# Finding the biaxial strain in the (0001) plane that sets the c-axis product of resistivity and mean free path of PtSn (NiAs type)

Here the biaxial strain in the (0001) plane is varied until the c-axis product of resistivity and mean free path of PtSn (NiAs type) lies within 0.1 ×10⁻¹⁶ Ω m² of 15.9 ×10⁻¹⁶ Ω m². Every run uses PBEsol and the program VASP. Only the settings -3.6, -2.4, -1.2 and 0 % can be computed. Intermediate values are not available.

A first calculation at 0 % yields 16.1 ×10⁻¹⁶ Ω m².
The opening run, at an extreme setting, gave too high a value. That leaves settings on a single side. Next is −1.2 %, with a result of 15.9 ×10⁻¹⁶ Ω m².
The value is now close enough to 15.9 ×10⁻¹⁶ Ω m², and no further runs are needed.